To find a crystal among 10 crystals of three elements whose effective hole mass is 0.4 mₑ, within 0.1 mₑ, we run revTPSS calculations in VASP for one candidate at a time. All structures were first relaxed with PBEsol and then used as they were. For each candidate the band gap is already known from earlier calculations. These values are collected below.

```
candidate         band gap (eV)
ZnGeP2 (I-42d)             1.19
SiPbC2 (P3m1)              0.32
Si7SnC8 (R3m)              0.41
ZnBeS2 (P6_3mc)            2.91
Al2AsP (P-4m2)             1.44
Al2PBr (Pmn2_1)            1.46
InB3N4 (P-43m)             3.41
Zn2SeS (Cm)                1.88
Y3TaO7 (C222_1)            3.63
Ca4Bi2O (I4/mmm)           0.82
```

For crystals of three elements, a larger band gap mostly goes with a larger effective hole mass, as earlier results show. We use this to choose among the candidates.

Starting with Ca4Bi2O, we obtain 0.2 mₑ. This is too low, so we turn to a crystal with a larger band gap: ZnGeP2, with 1.19 eV. It gives 0.2 mₑ. That falls short, so a crystal with a larger band gap is next. For Al2PBr, with a band gap of 1.46 eV, we find 1.5 mₑ. The last two results, taken along a straight line, point to a band gap of about 1.23 eV. Among those left, Al2AsP with 1.44 eV is nearest, and it gives 0.3 mₑ. That settles the search: this crystal is the one that was looked for.